The goal is the biaxial strain in the (100) plane that brings the mean nearest-neighbour distance of AlIn2Sb2As (Imm2) to 2.643 Å, within 0.004 Å. We calculate with r2SCAN in GPAW 26.7.0. The data set contains runs at 0, +1.2, +2.4 and +3.6 % only.

We start at 0 % and obtain 2.619 Å. So far the result is too low. Because stretching a crystal usually moves its atoms apart, the next run uses +2.4 % and obtains 2.653 Å. A straight line through the two latest runs hits the target at roughly +1.7 %. At +1.2 %, the nearest available setting, the result is 2.635 Å. The search ends without a match. The target of 2.643 Å lies between the results for the neighbouring settings +1.2 % and +2.4 %, yet both miss the tolerance. Of the two, +1.2 % comes closest with 2.635 Å. Linear interpolation puts the target at roughly +1.7 %.